# Pressure needed for a given mean nearest-neighbour distance in CaAl2 (cubic Laves)

This search varies the pressure for CaAl2 (cubic Laves). The target is a mean nearest-neighbour distance of 2.964 Å, give or take 0.002 Å. The calculations use PET-MAD-S 1.6 in UPET 0.3.1. We can run at 0, 0.5, 1, 1.5 and 2 GPa. No other settings are possible.

First run: at 0 GPa, the value is 2.990 Å. The current value is too high. The next setting follows from physics, because pressure usually brings the atoms closer together. We choose 1 GPa. It yields 2.972 Å. A straight line through the two latest points suggests 1.44 GPa. Running at 1.5 GPa, as close as the settings allow, gives 2.964 Å. This is within the tolerance of the target, 2.964 Å. The search ends here, after three runs.

The runs appear below in the order in which they were carried out.

\begin{tabular}{lr}
\hline
pressure (GPa) & mean nearest-neighbour distance (Å) \\
\hline
0 & 2.990 \\
1 & 2.972 \\
1.5 & 2.964 \\
\hline
\end{tabular}